**The volume per atom of PbSe (rock salt) as a function of the isotropic strain**

To find the isotropic strain that brings the volume per atom of PbSe (rock salt) to 27.90 Å³ within 0.20 Å³, a series of PBEsol calculations was run in the unnamed code. Calculations are, however, available only at -1.5, -1, -0.5, 0, +0.5, +1, +1.5, +2, +2.5 and +3 %, so the answer must be drawn from these settings alone.

The calculation at 0 % returns 28.39 Å³. Because a stretched lattice has more volume per atom, a value that is too high indicates which side of the range to explore. The next run, at -1.5 %, yields 27.14 Å³. On a linear estimate, the target should be met at approximately -0.59 %. The closest setting on offer is -0.5 %, and there the result is 27.97 Å³. This falls within the tolerance, and the search concludes after three runs.

A complete record of the runs, in the order made, is given in the table below.

```
strain (%)  volume per atom (Å³)
0                          28.39
-1.5                       27.14
-0.5                       27.97
```